# A target mean nearest-neighbour distance among crystals that contain nickel

One candidate at a time, PET-OMat-S calculations in UPET give the mean nearest-neighbour distance of 10 crystals that contain nickel, until one reaches 2.5031 Å within 0.0200 Å. The known mean atomic mass of the candidates is as follows.

| candidate | structure | mean atomic mass (u) |
|---|---|---|
| Ni2RuMo3Si3 | P3m1 | 65.62 |
| FeCoNi2 | R-3m | 58.04 |
| Fe2Ni5Pt | Pmm2 | 75.03 |
| AlNiCu | half-Heusler | 49.74 |
| Fe3NiAs8 | P2/m | 68.80 |
| In7Ni4Cu3 | P3m1 | 87.80 |
| FeCo2NiB4 | Amm2 | 34.46 |
| BaNiO3 | P6_3mc | 48.80 |
| CoNiRuSi6 | Imm2 | 43.02 |
| Al4CoNi | R-3m | 37.59 |

Earlier results for crystals that contain nickel show that those with a higher mean atomic mass mostly have a larger mean nearest-neighbour distance. The search uses this to choose the next candidate.

For CoNiRuSi6, the first candidate, the result is 2.3479 Å. The result lies below the target. Next is FeCoNi2, whose mean atomic mass of 58.04 u is higher, and the calculation gives 2.4901 Å. With this value inside the tolerance, the crystal is the one sought, and the workflow finishes after two runs.